This section determines the strain along [100] under uniaxial stress that brings the transverse strain of Y2ScAlGaN5 (Cm) to -0.173 %, to within 0.040 %, using PBEsol as implemented in Quantum ESPRESSO. Calculations are available only at the settings -1.5, -0.75, +0.75 and +1.5 %.

A first calculation at -0.75 % gives a value of 0.187 %. The value so far is too high. Since a crystal that is stretched in one direction usually shrinks across it, the next run used +1.5 %, which gave -0.350 %. A straight line through the last two runs reaches the target at about +0.76 %. The nearest available setting is +0.75 %, which gives -0.180 %. This is close enough to the target of -0.173 %, and the search stops.